Calculations with PBE in the unnamed code are used to find at which pressure the density of InBSb2 (P3m1) equals 5.944 g/cm³, within 0.050 g/cm³. Calculations are available only at 0, 1.5, 3, 4.5 and 6 GPa.

Starting at 0 GPa, the result is 5.786 g/cm³.

The value found up to this point is too low. Pressure raises the density, so the search moves to 1.5 GPa, where the result is 5.963 g/cm³. The target is reached within the tolerance, and the search finishes here.